# Tuning the band gap of Cd4Te2SeS (Pmm2) by share of Cd replaced by Zn

At which share of Cd replaced by Zn does the band gap of Cd4Te2SeS (Pmm2) reach 1.29 eV, within 0.03 eV? Calculations with r2SCAN+rVV10 in VASP answer this. Before these calculations, the structures were relaxed with PBE. Calculations can be done at 0, 25, 50, 75 and 100 % and at no other setting.

The first value, obtained at 0 %, is 0.81 eV.

A value that is too low at the outermost setting leaves a single direction open. The search therefore continues with 25 % and obtains 0.86 eV.

The direction was right, but the step was too short. A run further on, at 75 %, gives 1.11 eV.

Since the last step fell short, the next run goes further, to 100 %, and gives 1.31 eV.

The result lies close enough to 1.29 eV, so the search stops after four runs.

An interpolation between runs puts the exact value of 1.29 eV at about 97.5 %.